### Search for the biaxial strain in the (001) plane that gives SiGeSnS6 (Cc) a target minimum direct gap

For SiGeSnS6 (Cc), the biaxial strain in the (001) plane is varied until the minimum direct gap equals 2.272 eV within 0.006 eV. All runs use r2SCAN in GPAW 26.7.0. Runs can be performed at the following settings only: -3, -2, -1 and 0 %.

The first run is made at 0 %. Result: 2.306 eV. The result from the first run, made at one end of the settings, is too high. The search is thus confined to one side, and −2 % follows. The value obtained is 2.254 eV.

The last two runs, joined by a straight line, point to about −1.3 %. At −1 %, the nearest available, 2.283 eV is obtained. A target of 2.272 eV falls between the results of the adjacent settings −2 % and −1 %. Both miss the tolerance. The best available is −1 %, at 2.283 eV. The target is reached at about −1.4 % on a straight line between the two results.